Screening single layers by effective hole mass

Which of 12 single layers has an effective hole mass of 2.937 mₑ, within 0.100 mₑ? We calculate the effective hole mass for one candidate at a time with PBEsol in FLEUR MaX-R8.1.

We already know the band gaps from earlier calculations. They are:

| candidate | band gap (eV) |
|---|---|
| GaN | 2.359 |
| W2Se3S | 1.686 |
| SnO2 | 2.747 |
| HfO2 | 4.823 |
| PbBi2Te4 | 0.997 |
| SnBi2Te4 | 0.707 |
| Sn2Se3S | 0.763 |
| CaHBr | 4.058 |
| W2TeSe3 | 1.484 |
| SnS | 1.264 |
| AlInO3 | 0.765 |
| Mo2Se3S | 1.597 |

In single layers, a larger band gap tends to come with a larger effective hole mass. Earlier results show this, and it steers the next pick.

We start with W2TeSe3, which gives 0.473 mₑ. That is too low. So we take a crystal with a larger band gap: CaHBr, at 4.058 eV. It gives 2.963 mₑ. This crystal fits. No further candidate is needed.